# Minimum direct gap of GeSiC2 (P-6m2) as a function of biaxial strain in the (0001) plane

For GeSiC2 (P-6m2), the minimum direct gap is to be brought to 1.78 eV, within 0.01 eV, by choice of biaxial strain in the (0001) plane. Each run is a calculation with r2SCAN+rVV10 in VASP. The set of settings for which results can be obtained is limited to -0.75, 0, +0.75 and +1.5 %.

The first run, at 0 %, gives 1.86 eV. This is too high. One run does not show which way to go, so a second run is made at +0.75 %. It gives 1.79 eV. The deviation from the target 1.78 eV is within the tolerance. The search ends here.